# Dependence of the volume per atom of NiPd (R-3m) on biaxial strain in the (0001) plane

For NiPd (R-3m), the biaxial strain in the (0001) plane that gives a volume per atom of 12.66 Å³ within 0.03 Å³ is determined with LDA, using VASP. The available settings are limited to -2, -1, 0, +1 and +2 %.

At +1 %, a value of 12.51 Å³ is obtained in the first run. Because stretching a crystal usually gives it more volume, and the value so far is too low, the search was moved to +2 %. A value of 12.66 Å³ was found. With this, 12.66 Å³ is reached within the tolerance, and no further setting is tried.